Which of 10 films with (11-20) faces has an electron affinity of 3.581 eV, within 0.070 eV? The electron affinity is calculated with LDA in CP2K, one candidate at a time. The crystal structures had been relaxed with PBEsol before these calculations. Earlier calculations provide the band gap for every candidate, as listed in the table.

```
candidate	crystal structure	film	band gap (eV)
InAgS2(11-20)	P3m1	8.2 Å	0.79
Sc2SeSO(11-20)	P6_3mc	7.1 Å	1.62
Ga3In2As5(11-20)	R3m	8.2 Å	1.00
SiPbC2(11-20)	P3m1	6.8 Å	0.24
YAlO3(11-20)	R-3c	10.5 Å	4.04
Pb5Se2S3(11-20)	R-3m	8.5 Å	1.03
AlGa3As3P(11-20)	R3m	6.0 Å	0.21
CdTe(11-20)	wurtzite	9.2 Å	1.70
Al3InN4(11-20)	P3m1	8.0 Å	1.43
SiGe2Sn(11-20)	P3m1	8.2 Å, H-capped	1.35
```

Since earlier results for films with (11-20) faces show that those with a larger band gap mostly have a smaller electron affinity, the band gap of each candidate offered a guide to where its electron affinity would lie. Ga3In2As5(11-20) is calculated first. Its electron affinity is 4.018 eV. With the value too high, a candidate with a larger band gap follows. Sc2SeSO(11-20), whose band gap is 1.62 eV, gives 3.555 eV. With this, the search has found the crystal it was looking for after two runs.